## Minimum direct gap of CsCaF3 (cubic perovskite) as a function of biaxial strain in the (001) plane

Calculations with HSE06@PBE in GPAW 26.7.0 were run to find the biaxial strain in the (001) plane that brings the minimum direct gap of CsCaF3 (cubic perovskite) to 8.74 eV, within 0.01 eV. Structural relaxation preceded the calculations and was done with PBE. For this search, the permitted settings are 0, +1, +2 and +3 % and no others.

The search begins at 0 %, which gives 9.04 eV. A value that is too high, from a first run at an extreme setting, leaves settings on one side only. Next in line was +1 %, which gave 8.94 eV.

A straight line through the last two runs reaches the target at about +3.0 %. The nearest available setting is +3 %, which gives 8.74 eV. Since the result falls within the tolerance of the target, the search ends.